**The band gap of ZrHfO4 (Pc) as a function of biaxial strain in the (001) plane**

The aim of this series is to determine at which biaxial strain in the (001) plane the band gap of ZrHfO4 (Pc) reaches 6.061 eV, within 0.010 eV. Calculations with HSE06@PBE in GPAW 26.7.0 are used to answer this. Structural relaxation had been carried out in advance with PBEsol, and the resulting geometries were used as given. It should be noted that results can be obtained only at -2.4, -1.6, -0.8 and 0 %.

The initial run was made at 0 % and produced 5.966 eV. The starting setting was the most extreme one available. Its value fell short of the target. Settings on the far side do not exist, so the search moved the other way. With -1.6 %, the value is 6.088 eV. The target lies between the results at -1.6 % and 0 %, so the next run was made at -0.8 %, which lies between them. It gave 6.029 eV. The search ends without a setting that satisfies the tolerance. The target of 6.061 eV falls between the results for the adjacent settings -1.6 % and -0.8 %, and both remain outside the tolerance. Of these, -1.6 % comes closest, giving 6.088 eV. A straight line between the two results would reach the target at about -1.23 %.